Which strain along [001] under uniaxial stress gives TaNi3 (Pmmn) the required mean nearest-neighbour distance

The task is to find the strain along [001] under uniaxial stress at which the mean nearest-neighbour distance of TaNi3 (Pmmn) reaches 2.4867 Å, within 0.0004 Å. EAM calculations in LAMMPS 22 Jul 2025 provide the answer. We can run calculations only at 0, +0.5, +1 and +1.5 %.

The search begins at 0 %, which gives 2.4778 Å. The current result is too low, and stretching a crystal usually moves its atoms apart. The search therefore tries +0.5 % next and obtains 2.4825 Å. A straight line through the last two runs reaches the target at about +0.95 %. The nearest available setting is +1 %, which gives 2.4849 Å. The linear estimate from the last two runs puts the target near +1.37 %. We run the closest setting, +1.5 %, and get 2.4867 Å. The result lies within the tolerance, which ends the search after four runs.